Task: find the pressure at which NbAl3 (I4/mmm) has a volume per atom of 14.39 Å³ (tolerance 0.07 Å³). Method: r2SCAN, in the unnamed plane-wave code. Only the settings 0, 5, 10 and 15 GPa are available for calculation.

At 0 GPa, the first run gives 15.76 Å³. It is known that pressure lowers the volume per atom. With the value too high, the search moves to 5 GPa, which gives 15.23 Å³. By a straight line through the last two points, the target lies at about 12.9 GPa. Next run at 15 GPa, the nearest possible setting, gives 14.38 Å³. This is within the tolerance, and the search ends.